Among 10 crystals of space group I-42d, a crystal with a minimum direct gap of 2.54 eV, to within 0.10 eV, was sought. Candidates were calculated one after another with LDA, using GPAW 26.7.0. The atomic positions and cell shapes were taken from an earlier relaxation with r2SCAN.

The mean atomic mass of each candidate was already known and is listed in the following table.

| candidate | mean atomic mass (u) |
|---|---|
| MgHgTe2 | 120 |
| GeS2 | 46 |
| AgGaS2 | 60 |
| ZnSiP2 | 39 |
| SnS2 | 61 |
| BaGeH2O4 | 34 |
| AlCuSe2 | 62 |
| SrGeH2O4 | 28 |
| SiSe2 | 62 |
| CaGeH2O4 | 22 |

Earlier results for crystals of space group I-42d showed that those with a higher mean atomic mass mostly had a smaller minimum direct gap, and this guided the choice of candidates. The first calculation, for SrGeH2O4, yielded 4.26 eV. To lower the result, a candidate with a higher mean atomic mass was selected, namely AgGaS2 (60 u). It gave 0.88 eV. A linear estimate based on the last two results gave a mean atomic mass of about 44 u. The candidate GeS2, with 46 u, was closest and resulted in 2.53 eV. The value agreed with the target of 2.54 eV, so this crystal was taken as the one sought.